The aim was to find, among 13 crystals of space group Pm-3m that contain selenium, a crystal with a density of 6.94 g/cm³ within 0.20 g/cm³. Calculations used PET-OMat-S in UPET 0.3.1, one candidate after another.

For each candidate, the table gives the known mean atomic mass.

| candidate | mean atomic mass (u) |
|---|---|
| Ca4TeSe3 | 65.6 |
| Ba4TeSe3 | 114.2 |
| Sr4SeS3 | 65.7 |
| Mg4TeSe3 | 57.7 |
| Ba4SeS3 | 90.6 |
| Pb4SeS3 | 125.5 |
| Cd3PbSe4 | 107.5 |
| Lu4Se3S | 121.1 |
| K8SeS3 | 40.7 |
| Sr4TeSe3 | 89.4 |
| Zr4Se3S | 79.2 |
| Zn4Se3S | 66.3 |
| CdPb3Se4 | 131.2 |

The choice of candidates followed a trend from earlier results for crystals of space group Pm-3m that contain selenium. In these, the mean atomic mass and the density mostly rise together.

1. For Pb4SeS3, the first candidate, the density is 7.48 g/cm³.
2. The result exceeds the target. Lu4Se3S, with its lower mean atomic mass of 121.1 u, gives 9.30 g/cm³.
3. For Lu4Se3S, the value went the wrong way. The mean atomic mass alone does not decide the result. To lower the result, we chose Sr4TeSe3, whose mean atomic mass is lower (89.4 u). This gives 4.48 g/cm³.
4. A straight line through the last two results puts the target at a mean atomic mass of about 105.6 u. Of the remaining candidates, Cd3PbSe4 comes nearest (107.5 u). It gives 7.04 g/cm³.

The result is within the tolerance, so the search ends with this crystal after four runs.